Question: at which strain along [100] under uniaxial stress does the uniaxial stress of YNbGe2O8 (I-4) reach −2.475 GPa, within 0.500 GPa? We answer it with calculations using SevenNet-l3i5 in SevenNet 0.13.0. The available settings are -2, -1, +1 and +2 %. There are no runs at any other setting.

At +2 %, the result is 4.674 GPa. Current value: too high. The physics says that more stretching needs more tensile stress, so the next setting is −1 %, and it yields −2.233 GPa. That is close enough to −2.475 GPa, within the tolerance, so the search ends after two runs.